**Finding the biaxial strain in the (111) plane that gives Ti (fcc) a desired volume per atom**

This section seeks the biaxial strain in the (111) plane at which Ti (fcc) attains a volume per atom of 17.215 Å³, to within 0.020 Å³, using optB86b-vdW as implemented in VASP 6.6.1. Calculations are available only at -0.8, 0, +0.8 and +1.6 %, so the answer can be given only in terms of these settings.

Starting at 0 %, the first run returns 16.882 Å³. The value obtained so far is too low, and since stretching a crystal usually gives it more volume, the next run was placed at +0.8 %, which gave 17.041 Å³. The last two runs, joined by a straight line, suggest that the target lies at about +1.68 %. The next run therefore uses +1.6 %, the nearest setting available, and gives 17.206 Å³. No further calculation is required, as this result already lies within the tolerance.